# The share of Cd replaced by Mg that gives CdS (zinc blende) a chosen transverse speed of sound

The task is to find a share of Cd replaced by Mg for CdS (zinc blende). At that share of Cd replaced by Mg, the transverse speed of sound should be 3.18 km/s, within 0.07 km/s. Calculations with r2SCAN in the unnamed plane-wave code answer this. The settings at which a calculation may be performed are restricted to 0, 25, 50, 75 and 100 %.

The first result is 1.90 km/s. It comes from the run at 0 %. An end setting was tried first, and the value was too low. The remaining settings all lie on one side of it. Next comes 50 %, which gives 2.33 km/s. The result came closer to the target. The next run moves further, to 75 %. It yields 2.68 km/s.

The value moved toward the target. It did not reach it. A run at 100 %, further in the same direction, gives 3.21 km/s. The run at 100 % gives 3.21 km/s. This meets the target of 3.18 km/s. The search took four runs. Between the runs, the value 3.18 km/s is reached at roughly 98.6 %. This comes from interpolation.